Searching crystals of four elements for the desired density of states near the Fermi level

This section follows a search through 14 crystals of four elements for a density of states near the Fermi level of 0.945 states/eV per atom, with a tolerance of 0.030 states/eV per atom, where each candidate was calculated in turn with WC in SIESTA 5.4.2. Previous calculations supply the volume per atom for all candidates, listed in the table that follows.

| candidate | structure | volume per atom (Å³) |
|---|---|---|
| Ba2NbBiO6 | P4/mmm | 15.737 |
| Sr2TaFeO6 | P4/mmm | 12.351 |
| Al2Ga3Sb3N2 | Cm | 20.163 |
| Cs2LiGaI6 | P4/mmm | 37.371 |
| Mn4Sn2CN | P-3m1 | 12.470 |
| LuScBiSb | R3m | 26.802 |
| Li4CuAsF3 | P6/mmm | 12.393 |
| FeCoNiPd | P2/m | 11.889 |
| MnFeCo3Ni3 | R-3m | 10.659 |
| Al2In2As3N | Pm | 21.533 |
| NbCrW2C4 | Pmm2 | 10.146 |
| VMoSi2C4 | P3m1 | 11.219 |
| ZnAl3FeNi3 | P4mm | 11.698 |
| Ti5NiSi2B | Amm2 | 13.564 |

The choice of candidates was guided by a trend seen earlier for crystals of four elements: where the volume per atom is larger, the density of states near the Fermi level is mostly lower.

Starting with MnFeCo3Ni3, the calculation yields 1.117 states/eV per atom. The value is too high, which points to a crystal with a larger volume per atom, and Ti5NiSi2B, whose volume per atom is 13.564 Å³, yields 0.948 states/eV per atom. This is the crystal that was sought, and the search ends here.